### Adjusting the mean nearest-neighbour distance of NaF (rock salt) by share of Na replaced by Rb

The question for NaF (rock salt) is at which share of Na replaced by Rb its mean nearest-neighbour distance reaches 2.6294 Å, within 0.0200 Å. We answer it with PBEsol calculations in VASP. We cannot choose the setting freely, because runs are possible only at 0, 25, 50, 75 and 100 %.

Our first run is at 75 %. It gives 2.7324 Å.
This value lies above the target. One run alone does not tell us in which direction to go, so we try 25 % next and obtain 2.5162 Å.
A straight line through the last two runs reaches the target at about 51 %. The nearest setting available is 50 %, which gives 2.6347 Å.
This result is close enough to the target of 2.6294 Å, and the search stops after three runs.

The runs described above are listed in the next table in the order in which they were made.

\begin{tabular}{lr}
\hline
share replaced (\%) & mean nearest-neighbour distance (Å) \\
\hline
75 & 2.7324 \\
25 & 2.5162 \\
50 & 2.6347 \\
\hline
\end{tabular}